Which of 12 crystals that contain cadmium has an effective hole mass of 0.860 mₑ, within 0.060 mₑ? The effective hole mass is calculated with GLLB-SC in GPAW, one candidate at a time. A separate relaxation with rev-vdW-DF2 gave the crystal structures used here. The minimum direct gap of each candidate is known from earlier calculations. The values are listed below.

| candidate | structure | minimum direct gap (eV) |
|---|---|---|
| CdBi4Te7 | P-3m1 | 0.711 |
| Cd3SnBr8 | P-6m2 | 3.026 |
| CdSnBr4 | C2/m | 3.997 |
| CdSnF4 | R-3m | 4.843 |
| CdSnO2 | Aem2 | 2.375 |
| CdSnO2 | P4/nmm | 1.918 |
| CdGeSn2O4 | Cm | 2.367 |
| CdPb5S6 | Cmm2 | 1.321 |
| CdPbCl4 | P2/m | 5.612 |
| CdSn3O4 | C2/m | 1.260 |
| CdPbSe2 | R3m | 2.257 |
| CdGe2I6 | P-3m1 | 3.121 |

The choice follows a trend seen in earlier results for crystals that contain cadmium. Those with a larger minimum direct gap mostly have a larger effective hole mass.

1. The first candidate is CdPb5S6. Its effective hole mass comes out at 0.316 mₑ.
2. Too low. The next candidate should have a larger minimum direct gap. CdSnO2 (Aem2), at 2.375 eV, gives 1.079 mₑ.
3. The last two results define a straight line. It meets the target at a minimum direct gap of about 2.072 eV. CdSnO2 (P4/nmm), at 1.918 eV, is nearest among those left. It yields 0.758 mₑ.
4. A linear estimate from the last two results points to a minimum direct gap near 2.063 eV. The closest remaining candidate is CdPbSe2 (2.257 eV). Its result is 0.869 mₑ.

The crystal matches the target within the tolerance. The search ends.